To pin down the biaxial strain in the (001) plane at which GaN (zinc blende) had a density of 6.00 g/cm³, within 0.01 g/cm³, a series of PBEsol runs was made in the unnamed plane-wave code. Only a fixed set of settings was available for the simulations: 0, +1, +2 and +3 %.

The search began at 0 %, which gave 6.11 g/cm³.
With the current value too high, the search drew on a basic fact: stretching a crystal usually lowers its density. Following it, the next run was made at +1 % and gave 6.06 g/cm³.
A straight line through the last two runs reached the target at about +2.2 %. The nearest available setting was +2 %, which gave 6.01 g/cm³.
With that, the target of 6.00 g/cm³ was met, and the search stopped.

All of these runs are collected in the following table, in the order they were carried out.

| strain (%) | density (g/cm³) |
|---|---|
| 0 | 6.11 |
| 1 | 6.06 |
| 2 | 6.01 |